The task was to find the biaxial strain in the (001) plane at which the density of DyPtBi (half-Heusler) reached 11.900 g/cm³, within 0.030 g/cm³. This was answered with calculations using MACE-MPA-0 in MACE. Runs could be carried out only at 0, +1.2, +2.4 and +3.6 %.

The first run, at 0 %, gave 12.396 g/cm³. The next setting followed from physics: stretching a crystal usually lowers its density. As the value was too high, we ran +2.4 %, which gave 12.052 g/cm³. A straight line through the last two runs reached the target at about +3.5 %. The nearest available setting was +3.6 %, which gave 11.879 g/cm³. This was within the tolerance, and the search ended there.